We seek, among 9 crystals that contain indium, a crystal with a band gap of 0.81 eV. A deviation of 0.05 eV is accepted. Each candidate is calculated separately with TPSS, using VASP 6.6.1. Before these calculations, all structures were relaxed with PBEsol. The mean atomic mass requires no new calculation. The table shows it for every candidate.

```json
[
  {"candidate": "Ga2InCu", "structure": "P4/mmm", "mean atomic mass (u)": 79.5},
  {"candidate": "In2AsN", "structure": "P4/mmm", "mean atomic mass (u)": 79.6},
  {"candidate": "AlInB2Sb4", "structure": "Cm", "mean atomic mass (u)": 81.3},
  {"candidate": "InAlSb2", "structure": "Pmc2_1", "mean atomic mass (u)": 96.3},
  {"candidate": "InCuO2", "structure": "P6_3/mmc", "mean atomic mass (u)": 52.6},
  {"candidate": "Y2ScInN4", "structure": "R-3m", "mean atomic mass (u)": 49.2},
  {"candidate": "Sc2GaInO6", "structure": "Cm", "mean atomic mass (u)": 37.0},
  {"candidate": "In2O3", "structure": "R-3c", "mean atomic mass (u)": 55.5},
  {"candidate": "InAuTeSe", "structure": "R3m", "mean atomic mass (u)": 129.6}
]
```

For crystals that contain indium, earlier results indicate that the mean atomic mass and the band gap tend to move in opposite directions. This informs which candidate to try.

We begin with InCuO2. The result is 0.40 eV. This is too low. The next candidate should have a lower mean atomic mass. We take Sc2GaInO6, with a mean atomic mass of 37.0 u. It gives 3.52 eV. On a linear estimate, the target corresponds to a mean atomic mass of about 50.5 u. The nearest remaining candidate is Y2ScInN4, with a mean atomic mass of 49.2 u. It yields 0.84 eV. With this result the target is met. The search ends here.